Calculations with LAK in VASP are used to find, among 9 films that contain yttrium, a crystal with an ionisation energy of 5.1 eV, within 0.1 eV. The candidates are treated one at a time. The crystal structures used in these calculations had previously been relaxed with PBEsol. For each candidate, the band gap has been determined in previous calculations, as summarised in the table below.

| candidate | crystal structure | film | band gap (eV) |
|---|---|---|---|
| LaYO3(11-20) | P3m1 | 7.6 Å | 3.232 |
| YInN2(001) | I4_1/amd | 9.3 Å | 0.379 |
| YHSe(11-20) | P-6m2 | 7.6 Å | 2.166 |
| YSc4N5(110) | I4/m | 10.2 Å | 1.051 |
| YOF(0001) | R-3m | 18.8 Å | 5.269 |
| YScIn2N4(010) | – | 9 Å, Y at the surface | 1.694 |
| YAl2N3(110) | Cmc2_1 | 15.0 Å | 2.351 |
| Na2YBiS4(11-20) | – | 8 Å, Y at the surface | 3.151 |
| Y2ScAlO6(11-20) | P-6m2 | 5.3 Å | 3.349 |

For films that contain yttrium, previous results suggest that the band gap and the ionisation energy tend to rise together: those with a larger band gap mostly have a higher ionisation energy. This serves as a guide in the present search.

The search begins with YAl2N3(110), for which the calculation gives 3.9 eV. Since the result falls short of the target, the next candidate is chosen with a larger band gap. This is Y2ScAlO6(11-20), with a band gap of 3.349 eV, and its calculation yields 5.1 eV. As this value is within the tolerance of the target, the search is concluded, and this crystal is the one sought.